### Biaxial strain in the (001) plane as a means of setting the volume per atom of Al5Cu6 (C2/c)

Using UPET at the PET-OMAD-S level, we search for the biaxial strain in the (001) plane at which the volume per atom of Al5Cu6 (C2/c) equals 14.380 Å³ within 0.020 Å³. The set of settings at which runs were possible comprises 0, +1, +2 and +3 % and no others.

The search starts at +2 % and returns 14.422 Å³. The current value is too high. As stretching a crystal usually gives it more volume, the appropriate next setting is +1 %, for which the calculation returned 14.343 Å³. Results for the neighbouring settings +1 % and +2 % lie on either side of the target of 14.380 Å³, and neither is within the tolerance. The best available setting is thus +1 %, which gives 14.343 Å³. Interpolating linearly between the two results yields an estimate of about +1.5 %.